The task is to find which of 8 crystals of two elements has an electronic permittivity of 3.0, within 0.1. The electronic permittivity is calculated for one candidate at a time with r2SCAN+D4 in the unnamed plane-wave code. All calculations used geometries relaxed beforehand with r2SCAN. Values of minimum direct gap for each candidate, from earlier calculations, are listed below.

\begin{tabular}{lrr}
\hline
candidate & structure & minimum direct gap (eV) \\
\hline
ZnS & R3m & 2.76 \\
Ga2Te5 & I4/m & 1.36 \\
Ga2O3 & R-3c & 3.81 \\
Ga2S3 & Cc & 2.33 \\
Al2O3 & C2/m & 5.88 \\
Lu2O3 & C2/m & 4.39 \\
CdS & R3m & 1.58 \\
ZnS & P6\_3mc & 2.72 \\
\hline
\end{tabular}

Earlier results show that electronic permittivities of crystals of two elements mostly fall as their minimum direct gaps rise. The choice of candidates follows this. For Ga2O3, the first candidate, the calculated electronic permittivity is 4.0. Too high. Moving to a larger minimum direct gap, the next run is Lu2O3 (minimum direct gap 4.39 eV), with a result of 4.2. Contrary to expectation, Lu2O3 lies further from the target. Factors other than the minimum direct gap evidently matter, and the search goes on. Since the value is above the target, Al2O3 is chosen next for its larger minimum direct gap of 5.88 eV. It yields 3.0. The result matches the target, which identifies this crystal as the one sought and ends the search.